# AlBN2 (single layer): finding the strain along a shortest lattice vector under uniaxial stress that gives a chosen minimum direct gap

I looked for the strain along a shortest lattice vector under uniaxial stress at which the minimum direct gap of AlBN2 (single layer) hits 3.70 eV (tolerance 0.02 eV), using PBE in FLEUR. Relaxation was done separately, with PBEsol. Runs are only available at 0, +1.5, +3 and +6 %.

At +6 % the result is 3.78 eV. The value from the first run, at the edge of the available settings, is too high. That leaves one direction only, and +1.5 % gives 3.54 eV.

The target is bracketed by +1.5 % and +6 %. At +3 %, between them, the result is 3.70 eV. Close enough to 3.70 eV, so that ends the search after three runs.